Our question is which of 15 crystals that contain hafnium has a volume per atom of 27.140 Å³, allowing a tolerance of 0.500 Å³. We calculate the volume per atom with PBEsol in VASP, one candidate after another. The table below gives the mean atomic mass of each candidate, a value we already know before the search begins.

```json
[
  {"candidate": "ZrHfTi2Si8", "structure": "Cm", "mean atomic mass (u)": 49.2},
  {"candidate": "SrHf2SnO6", "structure": "Pmm2", "mean atomic mass (u)": 65.9},
  {"candidate": "HfVFe2", "structure": "Heusler", "mean atomic mass (u)": 85.3},
  {"candidate": "ZrHfN2", "structure": "Pmmn", "mean atomic mass (u)": 74.4},
  {"candidate": "Zr2HfC", "structure": "P6_3/mmc", "mean atomic mass (u)": 93.2},
  {"candidate": "SrHfBi2Sb4", "structure": "P4/mmm", "mean atomic mass (u)": 146.4},
  {"candidate": "HfWC", "structure": "P3m1", "mean atomic mass (u)": 124.8},
  {"candidate": "HfV3O8", "structure": "Pmmm", "mean atomic mass (u)": 38.3},
  {"candidate": "Hf3GeO8", "structure": "Cm", "mean atomic mass (u)": 61.3},
  {"candidate": "HfSi4PbN8", "structure": "Pm", "mean atomic mass (u)": 43.6},
  {"candidate": "HfVRu2O8", "structure": "P-4m2", "mean atomic mass (u)": 46.6},
  {"candidate": "HfTiCN", "structure": "P4/mmm", "mean atomic mass (u)": 63.1},
  {"candidate": "Zr2Hf3O10", "structure": "I4/mmm", "mean atomic mass (u)": 58.5},
  {"candidate": "CaHfAg2Sn4", "structure": "P4/mmm", "mean atomic mass (u)": 113.6},
  {"candidate": "Zr5HfN6", "structure": "Pmmm", "mean atomic mass (u)": 59.9}
]
```

A helpful pattern comes from earlier results for crystals that contain hafnium: when the mean atomic mass is higher, the volume per atom is mostly larger too. We use this to decide where to look.

Our first choice is HfTiCN. Its volume per atom turns out to be 10.750 Å³.

Since the result is too low, the next candidate should have a higher mean atomic mass. SrHfBi2Sb4, at 146.4 u, gives 27.168 Å³.

Since this result falls within the tolerance, we have found the crystal that matches 27.140 Å³, after two runs.